There are 13 sheets that contain manganese to choose from. We want one whose maximum atomic spin moment is 1.3 μB, within 0.1 μB, and we calculate one candidate at a time with PBE in VASP. Earlier calculations give the density of states near the Fermi level of each candidate. The table below lists these values.

| candidate | DOS within 0.2 eV of the Fermi level (states/eV per atom) |
|---|---|
| MnGaBiTe4 | 0.37 |
| MnAlGaS4 | 0.25 |
| MnS | 0.62 |
| MnAlGaSe4 | 0.25 |
| Mn2SeS2 | 0.47 |
| HfMnPTe2 | 0.42 |
| MnPTe3 | 0.44 |
| MnAlGaTe4 | 0.30 |
| MnSe | 0.47 |
| Mn2BiPS6 | 0.36 |
| MnTe | 0.65 |
| MnGa2S4 | 0.28 |
| MnSeS | 0.34 |

In earlier results for sheets that contain manganese, crystals with a higher density of states near the Fermi level mostly show a smaller maximum atomic spin moment. The choice of candidate follows this trend.

The first candidate is MnAlGaSe4, which gives 4.0 μB. Too high. To bring the value down, we move to a higher density of states near the Fermi level. The next candidate is MnS with 0.62 states/eV per atom, and it gives 1.3 μB. The calculation for MnS gives 1.3 μB, which is close enough. This is the answer.